Sought here is the pressure at which SrSnO3 (cubic perovskite) attains a density of 6.29 g/cm³, within 0.02 g/cm³, as calculated with MACE-MPA-0 in MACE 0.3.16. For this search, the permitted settings are 0, 2.5, 5 and 10 GPa and no others.

A first run at 0 GPa results in 6.09 g/cm³. It is known that pressure raises the density. As the current value is too low, the next setting is 2.5 GPa, and it gives 6.19 g/cm³.

Drawing a straight line through the last two results puts the target near 5.0 GPa, so the next run is at 5 GPa. It gives 6.29 g/cm³. The target of 6.29 g/cm³ is met within the tolerance, and no further runs are needed.